The question here is which share of Ti replaced by Nb sets the lattice parameter a of TiAl3 (Cu3Au type) to 3.9702 Å, within 0.0008 Å, and we answer it with r2SCAN calculations in VASP. Only the settings 0, 25, 50, 75 and 100 % are open to calculation.

At 75 %, the first run yields 3.9665 Å. The value is too low. With only one run we cannot tell the direction, so we try 50 % as well and obtain 3.9628 Å. We reverse direction and run at 100 %, since the last step leads away from the target. This yields 3.9697 Å. This is close enough to the target of 3.9702 Å, which ends the search after three runs.

The following table summarises all of these runs in the sequence in which they are carried out.

| share replaced (%) | a (Å) |
|---|---|
| 75 | 3.9665 |
| 50 | 3.9628 |
| 100 | 3.9697 |